The question addressed here is at which strain along [0001] under uniaxial stress the transverse strain of MgCuSe2 (R3m) comes to 0.33 % within 0.07 %. Calculations with PBEsol in VASP provide the answer. Calculations are available only at the settings -2, -1, +1 and +2 %.

The opening run is made at +2 % and gives -0.73 %.
Physical reasoning fixes the next step. The present value is too low, and a crystal that is stretched in one direction usually shrinks across it, so the search continues with +1 %, giving -0.36 %.
A linear estimate from the last two results places the target near -0.9 %. The closest setting available, -1 %, yields 0.37 %.
This satisfies the tolerance, which concludes the search.